Screening of crystals that contain oxygen for a target density

This section describes a search among 14 crystals that contain oxygen for a density of 4.242 g/cm³ (tolerance 0.200 g/cm³). Candidates were calculated sequentially with PW91 in VASP.

Known values of mean atomic mass for the candidates are collected in the table below.

```
candidate  structure  mean atomic mass (u)
Al2O3           R-3c                 20.39
BaO2          I4/mmm                 56.44
Li3BrO         Pm-3m                 23.34
Cu2O           Pn-3m                 47.70
Ag2O           Pn-3m                 77.25
MgO2            Pa-3                 18.77
CdO        rock salt                 64.20
HfO2          rutile                 70.16
TiO2        P4_2/mnm                 26.62
TiO           P4/mmm                 31.93
Eu2O3          P-3m1                 70.38
RhO2        fluorite                 44.97
PbO2        P4_2/mnm                 79.73
Sr3SnO         Pm-3m                 79.51
```

Previous results for crystals that contain oxygen show a general tendency for the density to be higher when the mean atomic mass is higher, and candidates were chosen with this in mind. The first candidate is Eu2O3, for which the density comes out at 7.956 g/cm³. As the result exceeds the target, we turned to TiO2, whose mean atomic mass is lower (26.62 u). The calculated value is 4.155 g/cm³. Its value matches the target of 4.242 g/cm³ within the tolerance, so this is the crystal being looked for.